The biaxial strain in the (001) plane is varied until the mean nearest-neighbour distance of W2MoO9 (Cmmm), calculated with PBE in VASP, lies within 0.0020 Å of 1.9102 Å. Calculations are available only at -1, 0, +1 and +2 %.

A first run at -1 % yields 1.9049 Å. The value so far is too low. Since stretching a crystal usually moves its atoms apart, the next setting is +1 %, which gives 1.9215 Å.

Through the last two results, a straight line meets the target at about -0.4 %, so the next run is at 0 %. It gives 1.9146 Å. The search ends without a match. Settings -1 % and 0 % are neighbours whose results enclose 1.9102 Å, yet both miss the tolerance. The best available is 0 % (1.9146 Å), and interpolating between the two gives about -0.5 %.

All runs described above are collected here in order.

| strain (%) | mean nearest-neighbour distance (Å) |
|---|---|
| -1 | 1.9049 |
| 1 | 1.9215 |
| 0 | 1.9146 |